We look for the share of Ag replaced by Pd that brings the linear thermal expansion coefficient at 300 K of Ag (fcc) to 11.16 ×10⁻⁶/K, with a tolerance of 0.30 ×10⁻⁶/K. The calculations use PBEsol as implemented in VASP 6.6.1. The choice is restricted to the settings 0, 25, 50, 75 and 100 %, since runs are possible at these values only.

A first calculation at 50 % yields 12.71 ×10⁻⁶/K.

The result lies above the target. To learn which way to go, we add a run at 75 %, which gives 11.27 ×10⁻⁶/K. This meets the tolerance, and the search ends here, having taken two runs in total.